Al4Sb3As (Cmmm), lattice parameter c. Want 3.386 Å, within 0.005 Å. Will scan pressure. r2SCAN calculations in VASP 6.6.1. Settings are limited to 0, 2, 4 and 6 GPa. Other values cannot be run.

First run at 2 GPa: 3.417 Å. The result is too high. From physics, pressure usually shortens the lattice parameters. So the search goes to 4 GPa. It gives 3.385 Å. The result is within the tolerance. The search is finished after two runs.